Finding the biaxial strain in the (10-10) plane that gives AlBN2 (P3m1) a chosen band gap

We want to find the biaxial strain in the (10-10) plane at which AlBN2 (P3m1) has a band gap of 3.69 eV, to within 0.02 eV. The calculations are done with PBEsol in Quantum ESPRESSO 7.5. No settings other than -2.4, -1.2, 0, +1.2 and +2.4 % can be used for a run.

We start at -2.4 % and obtain 4.15 eV. Because the opening run was made at an extreme setting and already gave a value that is too high, the search can only move in one direction. We continue with -1.2 %, which yields 4.08 eV. The direction was right, but the step was too short. The next run is at 0 %, further on. It gives 4.02 eV.

Since the last step moved toward the target but fell short, we continue in the same direction to +1.2 %, which yields 3.89 eV. A straight line through the last two runs reaches the target at about +3.0 %. The nearest available setting is +2.4 %, which gives 3.69 eV. Since this value is within the tolerance, we stop here, after five runs.